Which of the point defects in crystals that contain lead reaches the wanted defect formation energy

Among 11 point defects in crystals that contain lead, the aim is to find a crystal with a defect formation energy of 1.503 eV, within 0.100 eV. Each candidate is calculated in turn, using PET-MAD-S 1.6 in UPET.

For each candidate, the maximum shift of a host atom is known from previous calculations. The values are as follows.

| candidate | crystal structure | defect | max. shift of a host atom (Å) |
|---|---|---|---|
| CaPbB4C4 | I422 | Ca interstitial, cell of 41 atoms | 0.33 |
| SnPbSe2 | R-3m | Pb-on-Sn antisite, cell of 28 atoms | 0.04 |
| Mg2Pb | CdI2 type | Mg interstitial, cell of 28 atoms | 3.21 |
| CdPb2SeS2 | P3m1 | Se-on-S antisite (next to 3 Cd and 3 Pb), cell of 24 atoms | 0.06 |
| PbS | rock salt | S vacancy, cell of 31 atoms | 0.10 |
| CdPbSe2 | R-3m | Pb vacancy, cell of 27 atoms | 0.13 |
| Ag5Pb2O6 | P-31m | Ag vacancy (6-fold site), cell of 25 atoms | 0.07 |
| Au2PbP2 | Cmcm | P vacancy, cell of 29 atoms | 1.62 |
| Pb3SeS2 | Immm | Se vacancy, cell of 29 atoms | 0.26 |
| PbGeO3 | cubic perovskite | Ge-on-Pb antisite, cell of 40 atoms | 0.19 |
| Si5Ge5Pb2 | P3m1 | Si vacancy (site 3 of 5), cell of 35 atoms | 1.36 |

Among point defects in crystals that contain lead, earlier results show that those with a larger maximum shift of a host atom mostly have a higher defect formation energy. This guides the choice of the next candidate. For the Ag vacancy in Ag5Pb2O6, the first crystal calculated, the defect formation energy is 0.507 eV. The result falls short of the target, so the search moves to the Si vacancy in Si5Ge5Pb2, whose maximum shift of a host atom of 1.36 Å is larger. It gives 3.484 eV. A straight line through the last two results puts the target at a maximum shift of a host atom of about 0.50 Å. Of the remaining candidates, the Ca interstitial in CaPbB4C4 comes closest with 0.33 Å, and it gives 1.573 eV. With this value the crystal meets the requirement, and no further candidates need to be calculated.